The task is to find, among 14 crystals that contain platinum, one whose mean nearest-neighbour distance is 2.4970 Å, within 0.0100 Å. Candidates are calculated one after another with PBEsol in the unnamed code.

The table below gives the known mean atomic mass of every candidate.

| candidate | mean atomic mass (u) |
|---|---|
| TaNbAl10Pt4 (Cmmm) | 82.7 |
| La2AuPt3Si3Sn (P1) | 126.3 |
| Pt2SnBi (P-6m2) | 179.5 |
| PtSi (Pmma) | 111.6 |
| Pt3Ru2 (R-3m) | 157.5 |
| Fe3Co2Pt3 (P-4m2) | 108.8 |
| Pt2Bi3Sb (R-3) | 189.8 |
| Ni6PtRu (Pmm2) | 81.0 |
| CoNiPtRu (P4mm) | 103.4 |
| FeNi3PtIr3 (P-4m2) | 125.5 |
| Cr2Pd5Pt (I4/mmm) | 103.9 |
| Ni2Pt2SiGe3 (Pm) | 94.2 |
| LaPt2Si2 (P4/nmm) | 117.0 |
| Ti2CrPt (Heusler) | 85.7 |

Earlier results for crystals that contain platinum point to a trend. A higher mean atomic mass mostly comes with a larger mean nearest-neighbour distance, so we pick candidates accordingly.

We start with Ti2CrPt. Its mean nearest-neighbour distance comes out as 2.6396 Å. The last value is too high. A lower mean atomic mass points to Ni6PtRu, at 81.0 u, which gives 2.4909 Å. This crystal meets the target, and the search ends after two runs.